Search over biaxial strain in the (110) plane for a target density of HfNbPb2O6 (P4/mmm)

I wanted to find the biaxial strain in the (110) plane at which HfNbPb2O6 (P4/mmm) had a density of 9.37 g/cm³, to within 0.02 g/cm³, and ran PBEsol calculations in VASP 6.6.1 to find it. Only the settings -1.2, 0, +1.2 and +2.4 % were available for runs, so I could not check anything in between.

Starting at 0 %, I got 9.60 g/cm³. With the result too high, I used the fact that stretching a crystal usually lowers its density to pick the side of the next step. +2.4 % gave 9.38 g/cm³. That was within the tolerance of the target, so the search stopped there.